### A search among crystals of four elements for a given mean nearest-neighbour distance

Calculations with LDA in CP2K are made one candidate at a time to find which of 15 crystals of four elements has a mean nearest-neighbour distance of 2.350 Å, within 0.030 Å.

The table below gives the known mean atomic mass of each candidate.

```
candidate    structure  mean atomic mass (u)
Al2In2SbP3          Pm                  62.3
Mg2Zn2CdO5          Cm                  37.2
In4TeSe2S          R3m                  97.1
In4AsP2N         P-42m                  76.3
Sc2InCu3O6        C2/m                  40.9
Al2Ga3InSb6       P3m1                  92.4
CuBiSbCl          P3m1                 107.4
Al2GaB3Sb6        P3m1                  73.9
Si4GeSn2C5          Cm                  40.2
AlGa2Cu3S6        C2/m                  45.8
Ga3SbAsP          P3m1                  72.8
Ga2SiGeO7           Cm                  32.0
TiSn2Se4S2        P3m1                  73.9
CsCdI2Br          Pmmm                 115.8
TiZnPbS4           R3m                  64.1
```

Earlier results for crystals of four elements show that a higher mean atomic mass mostly comes with a larger mean nearest-neighbour distance. This trend guides the choice of candidates.

1. The first candidate is CuBiSbCl, with a calculated mean nearest-neighbour distance of 2.527 Å.
2. With the result too high, the search turns to a lower mean atomic mass. In4TeSe2S, with 97.1 u, gives 2.648 Å.
3. With In4TeSe2S, the result moved away from the target instead of toward it. The mean atomic mass evidently does not account for everything, and the search continues. Since the value exceeds the target, a crystal with a lower mean atomic mass is chosen next. This is Al2GaB3Sb6, at 73.9 u, which gives 2.377 Å.

This lies inside the tolerance, which identifies this crystal as the one sought.